Finding the biaxial strain in the (001) plane at which Cu3AsS4 (Pmn2_1) reaches a target density

The density of Cu3AsS4 (Pmn2_1) should come to 4.579 g/cm³, within 0.010 g/cm³. Calculations in VASP with r2SCAN show at which biaxial strain in the (001) plane this happens. Runs are possible only at -1.6, -0.8, 0, +0.8 and +1.6 %.

A run at 0 % opens the search with 4.523 g/cm³. Because stretching a crystal usually lowers its density, a value that is too low calls for a step toward −0.8 %. That run yields 4.577 g/cm³. This meets the target of 4.579 g/cm³ within the tolerance, and the search stops.